Goal: the biaxial strain in the (001) plane that brings the mean nearest-neighbour distance of TiSiN2O (P2_1) to 1.723 Å, within 0.001 Å. Each run is a calculation with LDA in VASP. The calculations can be set up at 0, +1.5, +3 and +4.5 %, and at no other settings.

The run at 0 % comes out at 1.704 Å. The value so far is too low. Since stretching a crystal usually moves its atoms apart, the next run moves to +3 %, which gives 1.715 Å. The straight line through the two latest points crosses the target at roughly +5.2 %. At +4.5 %, the nearest setting, the value is 1.722 Å. The target of 1.723 Å is now met within the tolerance, so the search ends after three runs.